Our goal here is a volume per atom of 9.976 Å³ for SnSiO4 (Pmmm), within 0.040 Å³. We vary the pressure and calculate each setting with PBE in VASP 6.6.1. We can only run calculations at 0, 5, 10 and 20 GPa, so those are the settings we have to work with.

At 0 GPa, our first calculation gives 10.434 Å³. Right now we are too high. Here the physics helps: pressure lowers the volume per atom. That points us to 5 GPa, which gives 10.194 Å³. The linear estimate from the last two runs puts the target at about 9.5 GPa. So we go to 10 GPa, the nearest setting we have, which gives 9.985 Å³. That is within the tolerance, so we stop here after three runs.